## Determination of the biaxial strain in the (0001) plane at which Co3RuSi4 (R3) attains a prescribed in-plane stress

The task is to find the biaxial strain in the (0001) plane at which the in-plane stress of Co3RuSi4 (R3) reaches 6.02 GPa, within 0.70 GPa. This is answered by calculations with MACE-MPA-0 in MACE. A run may be performed at each of the settings -2, -1, +1 and +2 %, but at no other setting.

A first run is made at +1 %. It gives 3.88 GPa. With the value too low, the choice of the next setting follows from physics: more stretching needs more tensile stress. The run at +2 % gives 7.43 GPa. Since +1 % and +2 % are adjacent settings whose results enclose the target of 6.02 GPa, and neither lies within the tolerance, no suitable setting exists. The best available is +2 %, giving 7.43 GPa. A linear estimate between the two results puts the target at about +1.6 %.